### Searching crystals of space group P3m1 for a given band gap

The aim is to find, among 14 crystals of space group P3m1, a crystal whose band gap is 0.9 eV to within 0.1 eV. Candidates were calculated one after another using HSE06@PBE in GPAW. Structural relaxation was carried out beforehand with LDA, and the resulting structures were used without further change.

The following table gives the previously known mean atomic mass for every candidate.

```
candidate	mean atomic mass (u)
Al6As5P	47.29
Mg3ZnO4	25.29
Pb3TeSeS	143.37
B6Sb5P	58.72
Ge3TeSeS	76.09
Zn2SeS	60.45
B6Sb5As	62.38
Si7GeC8	22.83
Al4GaInN6	31.38
HfC	95.25
Zn2CdTe3	104.33
Cd3Te2Se	111.90
HfSiC2	57.65
Ga3AlN4	36.52
```

The selection is guided by earlier results for crystals of space group P3m1: in these, a higher mean atomic mass mostly goes with a smaller band gap.

For Zn2CdTe3, the first candidate, the calculated band gap is 1.8 eV. The next candidate is Pb3TeSeS, selected for its higher mean atomic mass of 143.37 u, since the previous value was too high. Its result is 0.6 eV. To raise the result, a candidate with a lower mean atomic mass is needed. Cd3Te2Se, at 111.90 u, gives 1.1 eV. No untried candidate has a mean atomic mass in the range from 111.90 u to 143.37 u, which is where the results so far and the guiding rule place the wanted crystal. The search therefore stops here. The nearest value obtained was 1.1 eV, for Cd3Te2Se.